At which strain along [0001] under uniaxial stress does the Fermi velocity of PtSn (NiAs type) reach 10.61 ×10⁵ m/s, within 0.01 ×10⁵ m/s? This section answers the question with r2SCAN calculations in VASP. The runs can only be made at the following settings: -1.5, -1, -0.5 and 0 %.

The search begins with a run at 0 %, which gives 10.47 ×10⁵ m/s. The first run used a setting at one end of the range, and its value came out too low. Only settings on one side remain, so the next run uses -1 %. It gives 10.61 ×10⁵ m/s. This is within the tolerance, so the search ends after two runs.